## Effective electron mass among crystals of three elements

Which of 12 crystals of three elements has an effective electron mass of 0.287 mₑ, within 0.030 mₑ? The effective electron mass is calculated with PBE in Quantum ESPRESSO, one candidate at a time.

Earlier calculations give the band gap of each candidate, listed below.

| candidate | band gap (eV) |
|---|---|
| YAlN2 (P-4m2) | 0.8 |
| MgSeO (R3) | 1.4 |
| WSnO5 (I4mm) | 2.0 |
| Hf2GeO6 (C2) | 4.3 |
| HfSi3O8 (Cmmm) | 3.5 |
| La2ZnO4 (Cmce) | 2.2 |
| LiGaF4 (R-3m) | 4.4 |
| YGaN2 (R-3m) | 1.6 |
| Li4S3O (P3m1) | 0.5 |
| Li4H3Cl (Pm-3m) | 4.1 |
| Si7GeSn2 (Cm) | 0.3 |
| Hg5PbS6 (Pm) | 0.3 |

Earlier results show a trend for crystals of three elements. Those whose band gap is larger mostly have a larger effective electron mass, and this guides the selection.

For MgSeO, the first candidate, the effective electron mass comes out at 0.859 mₑ.

Above target, so the search moves to Si7GeSn2, with a smaller band gap (0.3 eV), and obtains 0.270 mₑ.

This is the crystal the search was looking for.